This search looks for the biaxial strain in the (0001) plane at which the volume per atom of Si2GeSn (P3m1) equals 22.77 Å³ within 0.10 Å³. Each run is an r2SCAN calculation in the unnamed code. The available settings are -4.5, -3, -1.5 and 0 %. I cannot run the calculation at any other value.

The first run, at 0 %, gives 23.92 Å³. The value so far is too high. Since stretching a crystal usually gives it more volume, I moved to −3 %, which gave 22.97 Å³. The last step went the right way but not far enough, so I run further on at −4.5 %. It gives 22.49 Å³. The search ends without a match. The target of 22.77 Å³ lies between the results for −4.5 % and −3 %, two neighbouring settings, but neither result is within the tolerance. The closest is −3 %, with 22.97 Å³. A straight line between the two results reaches the target at about −3.6 %.